The aim here is to find the biaxial strain in its plane at which the ionisation energy of Ge2TeSe (single layer) reaches 4.442 eV, within 0.010 eV. Calculations with r2SCAN+rVV10 in VASP 6.6.1 provide the answer. Runs are available at 0, +0.5, +1 and +2 % and at no other settings.

The search begins at +2 %, where the result is 4.616 eV.
The search began at the edge of the range, where the result turned out too high. That narrowed the options to settings on one side only, and the following run, with +0.5 %, gives 4.407 eV.
Since the results at +0.5 % and +2 % bracket the target, the search moves to +1 %, in between them, and obtains 4.479 eV.
In the end no setting hits the mark. The neighbouring settings +0.5 % and +1 % give results that bracket the target of 4.442 eV, yet neither falls within the tolerance. The closer of the two is +0.5 %, at 4.407 eV, and a straight line between the two results would reach the target at roughly +0.74 %.